The aim is to find, among 10 crystals that contain boron, one with a maximum zone-centre phonon frequency without LO shift of 1044.4 cm⁻¹, to within 20.0 cm⁻¹. The maximum zone-centre phonon frequency without LO shift is calculated with GFN1-xTB in tblite, one candidate at a time. For each candidate, the mean nearest-neighbour distance from earlier calculations is as follows.

| candidate | structure | mean nearest-neighbour distance (Å) |
|---|---|---|
| BAs | wurtzite | 2.0366 |
| B5SbAsP3 | R3m | 2.0047 |
| GaIn3BN5 | R3m | 1.9744 |
| In7BAs8 | Pmm2 | 2.4734 |
| InB7As3P5 | Cm | 2.0260 |
| B3AsP2 | Cm | 1.9879 |
| B3AsP2 | I-4m2 | 1.9941 |
| AlB7P4N4 | Pmm2 | 1.6095 |
| InB3P4 | P-43m | 2.1321 |
| AlB4As5 | Fmm2 | 2.1136 |

The choice is guided by earlier results for crystals that contain boron: where the mean nearest-neighbour distance is larger, the maximum zone-centre phonon frequency without LO shift is mostly lower.

The search starts with InB7As3P5, which gives 745.9 cm⁻¹. Below target. Next is AlB7P4N4, whose mean nearest-neighbour distance is smaller, at 1.6095 Å. It returns 1214.8 cm⁻¹. The last result is too high, so a crystal with a larger mean nearest-neighbour distance comes next: GaIn3BN5, at 1.9744 Å. It gives 1037.1 cm⁻¹. The search ends with this crystal, which meets the target after three runs.